Determination of the share of As replaced by P giving a set density for AlAs (zinc blende)

Target: a density of 3.019 g/cm³ within 0.070 g/cm³ for AlAs (zinc blende). Variable: share of As replaced by P. Calculations: r2SCAN, GPAW. Runs can be made only at 0, 25, 50, 75 and 100 %.

First result, at 0 %, is 3.688 g/cm³. Since the first run already sat at an end of the range and came out too high, every remaining candidate lies on one side of it. Next: 50 %. Result: 3.055 g/cm³. This is close enough to the target, and the search ends here after two runs.